At what pressure does the volume per atom of HfN (rock salt) come to 11.325 Å³, within 0.008 Å³? This is settled by calculations with SIESTA 5.4.2 using PBEsol. Calculations are available only at 0, 1.5, 3 and 4.5 GPa, so the answer has to be drawn from these settings.

The search begins at 4.5 GPa, where the result is 11.265 Å³.

The result so far was too low, and since pressure lowers the volume per atom, the next run used 3 GPa, which gave 11.323 Å³. This lies within the tolerance, and the search ended there.